Question: which of 12 crystals that contain oxygen has a minimum direct gap of 5.2 eV, within 0.2 eV? The minimum direct gap is calculated for one candidate at a time, with PBE+D3(BJ) in VASP 6.6.1. Structures used here were first relaxed at the PBEsol level.

Listed below is the mean atomic mass of every candidate, known in advance.

| candidate | structure | mean atomic mass (u) |
|---|---|---|
| Li2AlGaO4 | C2/m | 21.82 |
| LiCd5O3F5 | R3m | 50.86 |
| Ca5CdO6 | Cm | 34.07 |
| SiGe3O8 | R-3 | 31.16 |
| SiO2 | C2 | 20.03 |
| LaLuAl2O6 | P4/nbm | 46.38 |
| SiGe2SnO8 | Imm2 | 35.00 |
| Al4SnO8 | C2/m | 27.28 |
| Ba8Bi4H2O | I4/mmm | 130.17 |
| KAgSiO3 | C2/c | 37.18 |
| CO2 | P3_121 | 14.67 |
| KCuH2O2 | Pm | 22.78 |

Among crystals that contain oxygen, a higher mean atomic mass mostly goes with a smaller minimum direct gap, according to earlier results. The choice follows this.

Starting with KCuH2O2, the minimum direct gap comes out at 0.8 eV. The result is below target. Next comes CO2, whose mean atomic mass is lower at 14.67 u, and it gives 6.4 eV. A straight line through the last two results puts the target at a mean atomic mass of about 16.41 u. Nearest among those left is SiO2 (20.03 u), which gives 5.7 eV. Since the value is too high, a crystal with a higher mean atomic mass is chosen next. This is Li2AlGaO4, with 21.82 u, and it gives 5.1 eV. Close enough to 5.2 eV, so this crystal is the answer. Stopped after four runs.